Search among crystals of two elements for a given longitudinal speed of sound

Which of 11 crystals of two elements has a longitudinal speed of sound of 7.379 km/s, within 0.200 km/s? The longitudinal speed of sound is calculated with PET-OMat-S in UPET, one candidate at a time. Known mean atomic masses of the candidates:

```
candidate  structure  mean atomic mass (u)
BaSn2          P-3m1                 124.9
ZnTe        wurtzite                  96.5
CoSn          P6/mmm                  88.8
HgS        rock salt                 116.3
TaSe4         P4/mcc                  99.4
CuAu4           C2/m                 170.3
Co3Cu          P-3m1                  60.1
RuS2            Pa-3                  55.1
HfCo       CsCl type                 118.7
LuRu       CsCl type                 138.0
Ti3N          P6_322                  39.4
```

Guide for crystals of two elements, from earlier results: a higher mean atomic mass mostly comes with a lower longitudinal speed of sound.

The first candidate is LuRu. Its longitudinal speed of sound comes out at 3.833 km/s. To bring the value up, RuS2 follows, whose mean atomic mass of 55.1 u is lower. Result: 7.188 km/s. With this result the search is complete: this crystal meets 7.379 km/s.